Task: among 16 crystals that contain titanium, find one with a formation energy of −0.9466 eV/atom (tolerance 0.1000 eV/atom). Method: optB88-vdW, in VASP, one candidate per run. The mean nearest-neighbour distance of each candidate is known from earlier calculations:

```
candidate,structure,mean nearest-neighbour distance (Å)
TiC,rock salt,2.167
TiIn2Ag,P3m1,2.955
HfTiC2,P4/mmm,2.250
Ti2Co3PtIr2,C2/m,2.636
TiVSi4,F222,2.506
TiTaW2,P4mm,2.758
TiAl3,Cu3Au type,2.811
TiNbAl2,Heusler,2.776
TiIr3,Cu3Au type,2.745
SrTiO3,R3c,2.066
Hf3Ti2NbN6,Amm2,2.168
TiAlRu2,Heusler,2.633
TiNi3,Cu3Au type,2.546
TiFe,CsCl type,2.549
MgTiO3,R3c,1.900
Ti3Sn,P6_3/mmc,2.901
```

Trend for crystals that contain titanium from earlier results: larger mean nearest-neighbour distance, mostly higher formation energy. The candidates are chosen accordingly. First candidate: TiAlRu2, with a formation energy of −0.7638 eV/atom. Since the last result is too high, the next candidate has a smaller mean nearest-neighbour distance: TiFe, at 2.549 Å, giving −0.4974 eV/atom. Against the rule of thumb, TiFe moved the result away from the target. Mean nearest-neighbour distance alone does not decide, and the search goes on. Since the last result is too high, the next candidate has a smaller mean nearest-neighbour distance: TiVSi4, at 2.506 Å, giving −0.3759 eV/atom. Result for TiVSi4: further from the target, against expectation from mean nearest-neighbour distance. The search continues nonetheless. Since the last result is too high, the next candidate has a smaller mean nearest-neighbour distance: HfTiC2, at 2.250 Å, giving −0.9750 eV/atom. The target is −0.9466 eV/atom, and this crystal meets it. Total: four runs.